Selecting, from crystals of three elements, a crystal of given minimum direct gap

The aim is to identify which of 14 crystals of three elements has a minimum direct gap of 2.36 eV, to within 0.20 eV. The minimum direct gap is calculated with HSE06@PBE in GPAW, one candidate at a time. Structural relaxation had been carried out beforehand with PBEsol, and the resulting structures were used without further change.

The mean atomic mass of each candidate is already known and is listed in the following table.

```
candidate	structure	mean atomic mass (u)
Hf3Sn3N8	Imm2	71.7
K5Sr2As3	I4/mmm	59.5
TaNbS5	P2/m	62.0
GaInP2	I-42d	61.6
Zn2Te3O8	C2/c	49.4
TaNbO5	Pmn2_1	50.6
Pb3Te2S	I4/mmm	151.5
YTaO4	P2/c	55.6
RbLuSe2	R-3m	104.6
YAlO3	cubic perovskite	32.8
PbS2O5	P2_1/c	43.9
In2CdSe4	Aem2	94.0
HfSi4C5	I-4	35.1
Zr2SN2	P6_3/mmc	48.5
```

As earlier results for crystals of three elements show, those with a higher mean atomic mass mostly have a smaller minimum direct gap, and this relationship informs the order in which candidates are examined.

As the first candidate, HfSi4C5 is calculated, yielding a minimum direct gap of 2.73 eV.

Since the result exceeds the target, the next candidate is chosen with a higher mean atomic mass. This is PbS2O5, with a mean atomic mass of 43.9 u, and its calculation yields 5.10 eV.

This departs from the rule of thumb: the result for PbS2O5 lies further from the target, so factors other than the mean atomic mass must also play a part. Since the result exceeds the target, the next candidate is chosen with a higher mean atomic mass. This is In2CdSe4, with a mean atomic mass of 94.0 u, and its calculation yields 1.49 eV.

The straight line defined by the last two results reaches the target at a mean atomic mass of approximately 81.9 u. The next calculation is therefore made for Hf3Sn3N8, whose mean atomic mass of 71.7 u is closest, and gives 2.25 eV.

The result matches the target of 2.36 eV within the tolerance, so this crystal is identified as the one sought.